### Which biaxial strain in the (001) plane gives Au (fcc) the desired strain normal to the plane

We seek the biaxial strain in the (001) plane that brings the strain normal to the plane of Au (fcc) to 3.4 %. The tolerance is 0.3 %. Calculations use PBEsol in the unnamed plane-wave code. Calculations are available only at -2, -1, +1 and +2 %.

Run one uses +2 % and gives -3.5 %. So far the value is too low. The next setting is -1 %, chosen because a crystal that is stretched in a plane usually gets thinner across it. It gives 1.8 %. Drawing a straight line through the last two results points to about -1.9 %. At the nearest setting, -2 %, the result is 3.3 %. It matches the target of 3.4 % within the tolerance. No further runs are needed.